Choice of biaxial strain in the (001) plane for a required volume per atom in ZnGeSn2N4 (I-4)

The volume per atom of ZnGeSn2N4 (I-4) depends on the biaxial strain in the (001) plane. Target: 14.182 Å³, tolerance 0.005 Å³. Each run is a CHGNet 0.3.0 calculation in the chgnet package. Runs are possible at -2.4, -1.6, -0.8 and 0 % only.

We begin at -1.6 % and get 14.153 Å³. The last result was too low. The next step follows because stretching a crystal usually gives it more volume. It is 0 %, which gives 14.226 Å³. A linear estimate puts the target near -0.96 %. The run at -0.8 %, the nearest available, gives 14.183 Å³. The target was 14.182 Å³. This result is within the tolerance, so the search stops.